Among 10 crystals that contain indium, one with a band gap of 2.01 eV (tolerance 0.08 eV) is sought. Candidates are calculated one after the other with LDA in VASP.

For all candidates, the mean atomic mass is known in advance. The values are as follows.

| candidate | mean atomic mass (u) |
|---|---|
| Ga3InN4 (Cm) | 47.50 |
| In2CuAsTe2 (I-4m2) | 103.88 |
| RbInCuN2 (P-4m2) | 58.37 |
| GaInCu2O4 (P2/m) | 46.95 |
| InPd3 (Cu3Au type) | 108.52 |
| InNi2As (Pmn2_1) | 76.78 |
| In2Si3O9 (P6_3/mcm) | 32.71 |
| Sc3Al3In5BN12 (P31m) | 40.37 |
| AlGa6InAs6P2 (Cm) | 66.98 |
| Al2Ga3InN6 (Cm) | 38.50 |

The choice of candidates is guided by earlier results for crystals that contain indium, in which a higher mean atomic mass mostly came with a smaller band gap.

1. Starting with AlGa6InAs6P2, we obtain a band gap of 0.58 eV.
2. This is too low, so a crystal with a lower mean atomic mass is next: In2Si3O9, whose mean atomic mass is 32.71 u. It gives 2.35 eV.
3. A straight line through the last two results places the target at a mean atomic mass of about 39.29 u. The closest remaining candidate is Al2Ga3InN6 (38.50 u), which gives 2.02 eV.

This crystal is the one sought, and the search ends with three runs in total.